### Biaxial strain in the (0001) plane and the volume per atom of Si5GeC2 (R3m)

The aim is to find the biaxial strain in the (0001) plane for which Si5GeC2 (R3m) has a volume per atom of 14.53 Å³, to within 0.03 Å³. Calculations with PBEsol, carried out in VASP, serve this purpose. Only the settings -1, 0, +1 and +2 % are accessible to calculation.

An initial calculation at −1 % yields 14.13 Å³. It is known that stretching a crystal usually gives it more volume. As the value at this stage is too low, the search proceeds to +1 %, which gives 14.52 Å³. The result is therefore close enough to the target of 14.53 Å³, and the search ends after two runs.